The aim is to identify, among 10 hydrogen interstitials in crystals that contain antimony, a crystal whose defect formation energy is 0.94 eV within 0.05 eV. Calculations with PBEsol in VASP are performed on one candidate at a time. Earlier calculations provide the maximum shift of a host atom of each candidate, as listed in the following table.

| candidate | crystal structure | defect | max. shift of a host atom (Å) |
|---|---|---|---|
| Cs2LiSbCl6 | P4/mmm | H interstitial, cell of 31 atoms | 0.415 |
| BaSb2O6 | P-31m | H interstitial, cell of 28 atoms | 0.320 |
| B3SbAsP | P3m1 | H interstitial, cell of 25 atoms | 0.380 |
| In3Sb2As | P-3m1 | H interstitial, cell of 25 atoms | 0.587 |
| Ti3Sb | Pm-3n | H interstitial, cell of 33 atoms | 0.049 |
| Ga4Sb3P | Amm2 | H interstitial, cell of 33 atoms | 0.604 |
| ZrCoSb | half-Heusler | H interstitial, cell of 25 atoms | 0.101 |
| AlSb | P1 | H interstitial, cell of 31 atoms | 0.289 |
| LaSb | rock salt | H interstitial, cell of 33 atoms | 0.162 |
| Al2InSb3 | I-4m2 | H interstitial, cell of 31 atoms | 0.592 |

Prior results for hydrogen interstitials in crystals that contain antimony suggest that the defect formation energy is mostly higher where the maximum shift of a host atom is larger, and the search makes use of this relation.

The search begins with the H interstitial in Al2InSb3, for which the calculation gives 1.41 eV.

Since the value exceeds the target, the search turns to a crystal with a smaller maximum shift of a host atom, namely the H interstitial in B3SbAsP (0.380 Å). The result is 1.80 eV.

For the H interstitial in B3SbAsP, the result moved away from the target in spite of the rule of thumb. Evidently the maximum shift of a host atom is not all that matters, and further candidates are considered. Since the value exceeds the target, the search turns to a crystal with a smaller maximum shift of a host atom, namely the H interstitial in ZrCoSb (0.101 Å). The result is 0.97 eV.

This crystal thus satisfies the condition of the search, which ends here.